The task is to find the strain along [0001] under uniaxial stress at which the transverse strain of ZnHgSe2 (P3m1) reaches 0.320 %, within 0.060 %. Calculations with PBEsol in VASP answer this. Calculations are available only at -2, -1, +1 and +2 %.

The starting point is +2 %. There the value is -0.634 %.

A result that is too low calls for a change of setting. The change is chosen because a crystal that is stretched in one direction usually shrinks across it. -1 % is taken next. It yields 0.321 %. The tolerance is met. The search took two runs in total.